## Mo4Se7S (Pm): solving for the strain along [100] under uniaxial stress at a given band gap

We want the strain along [100] under uniaxial stress at which Mo4Se7S (Pm) has a band gap of 0.645 eV, to within 0.004 eV. The runs use rVV10 in Quantum ESPRESSO. Structure relaxation was done separately, with PBE+D3(BJ). The available settings are -2.4, -1.2, 0, +1.2 and +2.4 %. There are no runs at any other setting.

The first run is at +2.4 % and gives 0.615 eV. We started at one end of the settings and landed too low. So the search continues on the only side left, with 0 %, giving 0.656 eV. Draw a straight line through the last two points: it hits the target near +0.6 %. We take +1.2 %, the closest setting, and get 0.635 eV. Between 0 % and +1.2 % there is no further setting, and the target of 0.645 eV lies between their results. Neither is close enough. The nearest is +1.2 % with 0.635 eV, and a straight line through the two results crosses 0.645 eV at about +0.6 %.